Adjustment of biaxial strain in the (001) plane to obtain a prescribed in-plane stress for HfTi2NbSi4 (Pmmm)

It is to be determined at which biaxial strain in the (001) plane the in-plane stress of HfTi2NbSi4 (Pmmm) reaches 1.46 GPa, within 0.30 GPa. This is answered by calculations with PBEsol in VASP. Runs are possible at the following settings only: -2, -1, +1 and +2 %.

At +2 %, a value of 2.84 GPa is obtained in the first run. The value obtained so far is too high. Since more stretching needs more tensile stress, the next run is made with -1 %, which gives -1.72 GPa. From a linear estimate based on the last two results, the target is expected near +1.1 %. The closest setting that can be used is +1 %, where 1.50 GPa is obtained. The search therefore ends, the target of 1.46 GPa having been reached within the tolerance after three runs.